### Searching films with (010) faces for a target electron affinity

The aim is to find, among 13 films with (010) faces, one with an electron affinity of 3.82 eV, to within 0.10 eV. Candidates are calculated one after another with PBE+D3, using SIESTA 5.4.2. These values rest on structures relaxed earlier with PBEsol.

From previous calculations, the band gaps of the candidates are:

| candidate | crystal structure | film | band gap (eV) |
|---|---|---|---|
| SbPO4(010) | P2_1/m | 18.2 Å | 3.56 |
| MgGeN2(010) | Pna2_1 | 13.3 Å | 2.29 |
| Ga2InSb2P(010) | Imm2 | 8.6 Å | 0.20 |
| Rb2S(010) | Pnma | 7.6 Å | 1.62 |
| Al2Ga3As5(010) | Cm | 8.1 Å | 1.10 |
| Al2GaInSb4(010) | Cm | 4.4 Å | 1.30 |
| Mg4CdO5(010) | Immm | 6.5 Å | 2.31 |
| Ga5InP6(010) | Cm | 17.5 Å | 1.03 |
| Si2GeN4(010) | P2_1/m | 4.4 Å | 0.67 |
| Na2Ag3Cl5(010) | C2/m | 7.9 Å | 2.20 |
| LaBO3(010) | Pnma | 7.6 Å | 3.65 |
| SiO2(010) | Cc | 13.1 Å | 1.52 |
| GaIn2As2P(010) | Imm2 | 8.3 Å | 0.98 |

For films with (010) faces, earlier results suggest that band gap and electron affinity move in opposite directions: a larger band gap usually means a smaller electron affinity. This is how the candidates are chosen.

The search begins with Ga2InSb2P(010), whose electron affinity is 4.10 eV. That is above the target, so the next candidate has a larger band gap: GaIn2As2P(010), at 0.98 eV. It gives 3.79 eV. The result is within the tolerance. This is the crystal we were searching for.